At which strain along [100] under uniaxial stress does the volume per atom of Si2GeSnO8 (C2) reach 16.276 Å³, within 0.020 Å³? Calculations with SevenNet-l3i5 in SevenNet answer this. Calculations are available only at the following settings: -2, -1, 0, +1 and +2 %.

Our starting point is -1 %, which gives 16.159 Å³.

The value so far is too low. Since stretching a crystal usually gives it more volume, the next setting should lie on the side this indicates, so we try 0 %. It gives 16.276 Å³. The search therefore ends after two runs, since the result is within the tolerance.